The question is which of 10 crystals of space group Cm has a band gap of 2.095 eV, within 0.100 eV. The band gap is calculated with PBEsol in SIESTA, one candidate at a time. Geometries were taken from a PBE relaxation done beforehand.

The mean atomic masses of all candidates are known in advance. They are shown below.

<table>
<tr><th>candidate</th><th>mean atomic mass (u)</th></tr>
<tr><td>Al2Ga4As3P3</td><td>54.2</td></tr>
<tr><td>AlGa5P6</td><td>46.8</td></tr>
<tr><td>Sc2SiGeO7</td><td>27.5</td></tr>
<tr><td>Si4SnC</td><td>40.5</td></tr>
<tr><td>SiSn11</td><td>111.2</td></tr>
<tr><td>ZrTi3O8</td><td>30.2</td></tr>
<tr><td>In2B2AsN3</td><td>46.0</td></tr>
<tr><td>Al2GaInP4</td><td>45.3</td></tr>
<tr><td>LuZrAuPt3</td><td>174.7</td></tr>
<tr><td>InAgSn</td><td>113.8</td></tr>
</table>

For crystals of space group Cm, earlier data link mean atomic mass and band gap in opposite directions. A higher mean atomic mass mostly comes with a smaller band gap. The search follows this link. For InAgSn, the first candidate, the band gap is 0.000 eV. This lies below the target. Next is In2B2AsN3, whose mean atomic mass is lower, at 46.0 u. Its result is 0.000 eV. The value falls short of the target. The search moves to a lower mean atomic mass. Sc2SiGeO7 has 27.5 u and gives 4.280 eV. The last two results, joined by a straight line, suggest a mean atomic mass of about 36.9 u. Si4SnC is nearest among those left, at 40.5 u. It gives 0.000 eV. From a straight line through the last two results, the mean atomic mass should be about 34.1 u. ZrTi3O8, with 30.2 u, is the nearest one left. It gives 2.762 eV. Result: none found. The mean atomic mass sought lies between 30.2 u and 40.5 u, judging by the search rule and the data gathered. Every candidate inside that window has already been tried. The best result belongs to ZrTi3O8, at 2.762 eV.